I searched for the share of V replaced by Hf at which the calculated volume per atom of TiV3Mo8 (P-4m2) equals 16.323 Å³ within 0.070 Å³. All runs used PBEsol in GPAW. I could run the calculations only at the following settings: 0, 33.3, 66.7 and 100 %.

My first calculation was made at 100 % and gave 17.268 Å³. Since the first result, taken at the outermost setting, was too high, only one direction was left to explore. The next run used 66.7 % and returned 16.827 Å³. From a straight line through the previous two runs, I estimated about 29 %. The nearest setting available was 33.3 %, where the value came out as 16.363 Å³. With this value inside the tolerance, I ended the search, having made three runs.